Search among crystals of space group Cmm2 for a crystal with a specified bulk modulus

We searched 11 crystals of space group Cmm2 for a crystal whose bulk modulus equals 78.9 GPa to within 7.0 GPa, calculating one candidate at a time with PET-OMat-S in UPET 0.3.1. Previously calculated values of the formation energy for the candidates are summarised below.

| candidate | formation energy (eV/atom) |
|---|---|
| TaAg3Te2S2 | -0.40 |
| TaNbNiMo3 | -0.01 |
| Na3LiBr2Cl2 | -1.77 |
| Nb5W3 | -0.02 |
| ZrFe3Mo3Si6 | -0.33 |
| KEuZn5Pd5 | -0.47 |
| Co7Ru | 0.07 |
| NaSc3HgSb2As2 | -0.41 |
| Co7Cu | 0.06 |
| ZrFe3Mo3Ge6 | -0.19 |
| ZrFe3Mo3Sn6 | -0.02 |

Earlier results for crystals of space group Cmm2 showed that those with a higher formation energy mostly had a higher bulk modulus. This guided the choice of candidates.

Starting with Co7Ru, we obtained 155.0 GPa. As the last result was too high, the search moved to a lower formation energy and took KEuZn5Pd5 (-0.47 eV/atom), giving 78.2 GPa. This matched the target of 78.9 GPa within the tolerance, so this crystal was the one being looked for.